Find which of 15 crystals that contain magnesium has a formation energy within 0.090 eV/atom of -2.523 eV/atom. Each candidate is calculated in turn, using SevenNet-l3i5 in SevenNet 0.13.0. Earlier calculations give the mean nearest-neighbour distance of each candidate, listed below.

\begin{tabular}{lr}
\hline
candidate & mean nearest-neighbour distance (Å) \\
\hline
MgRhP2 (R3m) & 2.300 \\
MgZn5Cd2O8 (Pm) & 2.021 \\
Mg4Cd3O7 (R-3m) & 2.226 \\
MgHgSe2 (R3m) & 2.644 \\
Li3Mg2In2Ni (P-4m2) & 2.783 \\
Mg3Cu2O5 (I4/mmm) & 2.114 \\
Mg2Zn3O5 (C2/m) & 2.130 \\
Mg4Si2GeSnO12 (P1) & 1.785 \\
MgZn2Si2GeP6 (Cm) & 2.289 \\
MgSn2O5 (Cmcm) & 2.042 \\
MgZnGe4O10 (Amm2) & 1.884 \\
MgGaInO4 (Imma) & 2.047 \\
MgZn2CdS4 (P3m1) & 2.400 \\
MgBeO2 (P3m1) & 1.727 \\
Mg3HfSn2O9 (P4/mmm) & 2.178 \\
\hline
\end{tabular}

We are guided by earlier results for crystals that contain magnesium: where the mean nearest-neighbour distance is larger, the formation energy is mostly higher as well. First, MgGaInO4: -1.973 eV/atom. Since the value exceeds the target, we choose a smaller mean nearest-neighbour distance: MgZnGe4O10 (1.884 Å), which gives -1.688 eV/atom. MgZnGe4O10 does not follow the rule of thumb: its result lies further from the target. Other factors besides the mean nearest-neighbour distance matter, and we continue. Since the value exceeds the target, we choose a smaller mean nearest-neighbour distance: MgBeO2 (1.727 Å), which gives -2.511 eV/atom. This crystal therefore meets the requirement, which ends the search.